I want to find which of the 11 nitrogen-doped crystals that contain oxygen reaches a gap between filled and empty levels of 0.685 eV, within 0.030 eV. To answer this I calculate one candidate at a time with PBE in VASP 6.6.1.

For each candidate, the distance to the site's neighbours is known from earlier calculations:

```
candidate	crystal structure	defect	mean distance to neighbours (Å)
TaNbO5	P2/m	N-doped, cell of 28 atoms	1.943
ZnGaTlO4	R3m	N-doped, cell of 28 atoms	1.985
ZrHf2TiO8	Pmm2	N-doped, cell of 24 atoms	1.969
MgZnO2	P-6m2	N-doped, cell of 32 atoms	2.074
MgZn2O3	Cm	N-doped, cell of 36 atoms	2.004
MgO	rock salt	N-doped, cell of 54 atoms	2.143
LiMgVO4	Cmcm	N-doped, cell of 28 atoms	1.809
ZrSiO4	I4_1/amd	N-doped, cell of 36 atoms	1.719
KLaTi2O6	Amm2	N-doped, cell of 30 atoms	1.970
ZnGa2O4	spinel	N-doped, cell of 28 atoms	2.007
RbLaO2	R-3m	N-doped, cell of 28 atoms	2.589
```

Earlier results for nitrogen-doped crystals that contain oxygen show that those with a larger distance to the site's neighbours mostly have a smaller gap between filled and empty levels. This relation guides the choice among the candidates.

For N-doped RbLaO2, the first candidate, I get 0.392 eV.

Below the target, so next comes N-doped MgO, whose distance to the site's neighbours is smaller at 2.143 Å. It gives 0.000 eV.

The rule of thumb fails for N-doped MgO, whose result is further from the target. I note that distance to the site's neighbours is not decisive and go on. Since the result is below the target, I picked a crystal with a smaller distance to the site's neighbours: N-doped LiMgVO4, at 1.809 Å. It gives 0.371 eV.

That is too low, so the next candidate should have a smaller distance to the site's neighbours. I chose N-doped ZrSiO4, whose distance to the site's neighbours is 1.719 Å. It gives 0.681 eV.

The answer is N-doped ZrSiO4, at 0.681 eV, found in four runs.